The task is to find, among 13 point defects in crystals that contain tellurium, a crystal whose maximum gap near the Fermi level is 0.70 eV within 0.01 eV. Calculations with rVV10 in the unnamed code treat one candidate after another. Known from earlier work, the distance to the site's neighbours of each candidate is shown below.

| candidate | crystal structure | defect | mean distance to neighbours (Å) |
|---|---|---|---|
| SbAs3Te6 | P2_1/m | Pb-doped, cell of 40 atoms | 3.1677 |
| SnBiSbTe4 | C2/m | Ag-doped, cell of 42 atoms | 3.0894 |
| WMo3Te8 | P-6m2 | 4.17% Sb | 2.7802 |
| ScGe2SbTe5 | P3m1 | 12.5% Li | 3.0126 |
| SnSb2Te4 | R-3m | I-doped, cell of 28 atoms | 3.2592 |
| WMoTe4 | P-3m1 | Sb-doped, cell of 36 atoms | 2.7763 |
| GeSb2Te4 | R3m | Pb-doped, cell of 28 atoms | 3.0979 |
| WMo2Te4Se2 | P3m1 | S-doped, cell of 63 atoms | 2.4312 |
| YSiTe3 | P-31m | Cl-doped, cell of 30 atoms | 2.7255 |
| GeSb2Te2Se2 | R3m | Cd-doped, cell of 28 atoms | 2.9127 |
| WMo3Te6Se2 | Imm2 | Sb-doped, cell of 24 atoms | 2.7829 |
| Ge2Sb4Te7Se | Cm | Sn-doped, cell of 28 atoms | 3.1470 |
| GeBi4Te7 | P-3m1 | S-doped, cell of 36 atoms | 2.8191 |

Within point defects in crystals that contain tellurium, earlier results link a larger distance to the site's neighbours to a smaller maximum gap near the Fermi level in most cases. This points the search to the next candidate.

The first candidate is Sb-doped WMo3Te6Se2, with a maximum gap near the Fermi level of 0.50 eV.

To raise the result, we choose Cl-doped YSiTe3, whose distance to the site's neighbours of 2.7255 Å is smaller. The calculation gives 0.71 eV.

Its value matches the target of 0.70 eV within the tolerance, so this is the crystal the search looked for.